A target formation energy among crystals that contain tantalum

The task is to find, among 12 crystals that contain tantalum, a crystal whose formation energy is -0.58 eV/atom to within 0.03 eV/atom. I run r2SCAN calculations in GPAW for one candidate after another. The table below gives the mean atomic mass of each candidate, which is known in advance.

| candidate | structure | mean atomic mass (u) |
|---|---|---|
| HfTaSi4 | C2/m | 79 |
| TaWMo2N4 | Pmm2 | 77 |
| TaNbCS | Imm2 | 79 |
| Ta2W4CN5 | Cm | 98 |
| Ta4WMo3N8 | C2/m | 82 |
| Ta2SiC | R-3m | 100 |
| Ta2MoN3 | P3 | 83 |
| Ta2NbW2C5 | C2/m | 88 |
| Ta4BC | P4/mcc | 124 |
| TaNbN2 | P-3m1 | 75 |
| Ta2ReMoP4 | Pmm2 | 96 |
| Ta5W3 | P2/m | 182 |

Earlier results for crystals that contain tantalum show that those with a higher mean atomic mass mostly have a higher formation energy. I use this to guide my choice.

My first calculation is for HfTaSi4, and it gives -0.39 eV/atom. Too high, so the next candidate should have a lower mean atomic mass. I pick TaNbN2, with 75 u, which gives -1.09 eV/atom. Since the value is too low, I choose a crystal with a higher mean atomic mass, namely TaWMo2N4 at 77 u. Its result is -0.59 eV/atom. This is the crystal I was looking for, so the search ends here.